Finding the biaxial strain in the (0001) plane at which BaAlSiH (P3m1) reaches a set band gap

I want the biaxial strain in the (0001) plane at which BaAlSiH (P3m1) has a band gap of 1.20 eV, to within 0.01 eV. The runs are HSE06@PBE calculations in GPAW 26.7.0. I did not relax the structures with the method used for these numbers. They were relaxed with PBE first. Runs are possible at -1, -0.5, 0, +0.5 and +1 % only, so I have to work with those points.

First run at 0 %: 1.12 eV. Too low, and the direction is unknown after one run. Second run at -1 %: 1.20 eV. The result matches the target of 1.20 eV closely enough, so I end the search.